## Which biaxial strain in the (0001) plane brings the minimum direct gap of NaInO2 (R-3m) to its target value

We have been determining, by calculation with revPBE+D3 in SIESTA 5.4.2, which biaxial strain in the (0001) plane gives NaInO2 (R-3m) a minimum direct gap of 1.91 eV to within 0.01 eV. The set of settings we were able to run comprises 0, +0.8, +1.6 and +2.4 % and nothing else.

The first run, at 0 %, gave 2.05 eV. After the first run, made at an extreme of the range, came out too high, the direction of the search was fixed, and the following run at +0.8 % produced 2.00 eV.

Following a straight line through the previous two results, we expected to meet the target at about +2.24 %. The closest available setting, +2.4 %, gave 1.91 eV. That is close enough to the target of 1.91 eV, and no further runs were needed.